The aim is to find, among 14 carbon-doped crystals, one with a substitution energy of 2.467 eV ± 0.080 eV. Candidates are calculated one by one with MACE-MPA-0 in MACE. The change in volume per atom of each candidate is known from earlier calculations:

\begin{tabular}{lrrr}
\hline
candidate & crystal structure & defect & change in volume (\%) \\
\hline
Al2In2PN3 & Cm & C-doped, cell of 32 atoms & 0.30 \\
Si5GeN8 & Pm & C-doped, cell of 42 atoms & 0.74 \\
AlGaPN & P3m1 & C-doped, cell of 36 atoms & -0.10 \\
Si2N2O & Cmc2\_1 & C-doped, cell of 30 atoms & 0.79 \\
ZrHfN2 & Pmma & C-doped, cell of 32 atoms & 0.39 \\
Al3PN2 & P3m1 & C-doped, cell of 24 atoms & -1.14 \\
TiHgN2 & P3m1 & C-doped, cell of 36 atoms & -0.12 \\
AlGa3PN3 & P3m1 & C-doped, cell of 32 atoms & -0.01 \\
B2PN & P-4m2 & C-doped, cell of 32 atoms & -2.82 \\
ScAl2GaN4 & Pm & C-doped, +3\% biaxial strain in the (010) plane, cell of 32 atoms & 0.51 \\
ZrTiN & Pmn2\_1 & C-doped, cell of 24 atoms & 0.09 \\
Zr3Hf3N4O6 & Cm & C-doped, cell of 32 atoms & 0.37 \\
Al3GaIn2N6 & P3m1 & C-doped, cell of 36 atoms & 0.60 \\
Nb2AsP & Imm2 & C-doped, cell of 36 atoms & -1.58 \\
\hline
\end{tabular}

In earlier results for carbon-doped crystals, change in volume per atom and substitution energy mostly rise together. We pick candidates with this in mind. First candidate: C-doped Nb2AsP. Result: 2.152 eV. The value is below the target, so we pick a larger change in volume per atom. C-doped TiHgN2 has -0.12 % and gives 2.499 eV. This crystal is the one that was looked for.